Which of 12 crystals that contain germanium has a shear modulus of 24.51 GPa within 2.00 GPa? Candidates calculated in turn with SevenNet-l3i5 using SevenNet. Known values of formation energy from previous calculations, per candidate:

| candidate | structure | formation energy (eV/atom) |
|---|---|---|
| ZrZn2GeO6 | R3 | -1.9953 |
| SrGa2Ge2O8 | P-3 | -2.0016 |
| Sc2Ge3Te3Se3 | C2/m | -0.6855 |
| Zn2Si2GeO8 | C2/m | -1.9800 |
| CoPd2RuGe2 | P-6m2 | -0.2062 |
| Ge2TeS3 | R-3m | -0.0979 |
| Sr2GePbO6 | Fm-3m | -1.9029 |
| HfGeO4 | F-43m | -2.4775 |
| Ca2AgGe | P4/mmm | -0.4707 |
| Ge3Pb | P-4m2 | 0.1468 |
| Ti3Co3SiGe2 | P-6 | -0.6966 |
| TaNb3In2Ge4Sb2 | I4mm | -0.1622 |

Earlier results for crystals that contain germanium show that a higher formation energy mostly goes with a lower shear modulus. This guides the choice of candidates here.

Ca2AgGe first. Result 17.36 GPa. This is too low, so the next candidate has a lower formation energy: Ti3Co3SiGe2, with -0.6966 eV/atom. It gives 56.59 GPa. A line through the last two points gives formation energy near -0.5119 eV/atom. Sc2Ge3Te3Se3, at -0.6855 eV/atom, is nearest. Result 25.21 GPa. That meets the target of 24.51 GPa, so this crystal is the one looked for. Stopped after three runs.